Here we search for the thickness of a film with (110) faces that gives CdO (zinc blende) a band gap of 0.68 eV, to within 0.02 eV. The calculations are done with PBE, using VASP. The settings available to us are limited to 5.5, 7.3, 9.1 and 10.9 Å, so the search has to stay within these values.

As a starting point we choose 5.5 Å, and the calculation gives 0.84 eV. With 9.1 Å, the next run gives 0.57 eV. We chose this setting because the first run, made at one end of the range, gave a value that was too high, which leaves only the settings on one side. The results at 5.5 Å and 9.1 Å lie on either side of the target. A setting between them, 7.3 Å, is the natural next choice. It gives 0.68 eV. This meets the target: at 7.3 Å, the value is 0.68 eV, close enough to 0.68 eV. That took three runs.